## The biaxial strain in the (001) plane at which TiO2 (P4_2/mnm) reaches a target maximum zone-centre phonon frequency without LO shift

We look for the biaxial strain in the (001) plane at which the maximum zone-centre phonon frequency without LO shift of TiO2 (P4_2/mnm) reaches 814 cm⁻¹ within 3 cm⁻¹, and answer this with PBEsol calculations in VASP. Calculations are possible at -3, -2, -1 and 0 % and at no intermediate or further settings.

The first run, at 0 %, gives 794 cm⁻¹. A first result below the target at the outermost setting leaves only one direction open. The search therefore turns to -1 % and finds 813 cm⁻¹. The value falls within the tolerance, and the search concludes here.